Calculations with PBEsol in Quantum ESPRESSO 7.5 locate the biaxial strain in the (001) plane that brings the bulk modulus of HfSiC2 (P-4m2) to 175 GPa, within 1 GPa. Results are available solely for -1, 0, +1 and +2 %.

The search starts at -1 %, with 183 GPa. A value above the target at the outermost setting leaves settings on one side only. The next, +1 %, yields 167 GPa. A straight line through the last two runs reaches the target at about 0.0 %, and the nearest available setting, 0 %, gives 175 GPa. The result matches the target of 175 GPa within the tolerance, so the search ends after three runs.